A search over the share of Zn replaced by Cd for a target formation energy of MgZn5O6 (P31m)

For MgZn5O6 (P31m), the formation energy depends on the share of Zn replaced by Cd. The aim is a formation energy of −1.60 eV/atom, within 0.02 eV/atom. We calculate it with SevenNet-0 in SevenNet. Runs are possible at 0, 20, 60, 80 and 100 %, and at no other setting.

We begin at 60 %. The result is −1.45 eV/atom. This is too high. One run does not show which way to go. A second run is therefore made at 100 %. It gives −1.30 eV/atom.

A linear estimate from the last two results points to about 20 %. We take the closest setting, 20 %, and obtain −1.59 eV/atom. That value falls within the tolerance, and the search stops here.

The following table summarises the runs. The order is that in which they were carried out.

```
share replaced (%)  formation energy (eV/atom)
60                                       −1.45
100                                      −1.30
20                                       −1.59
```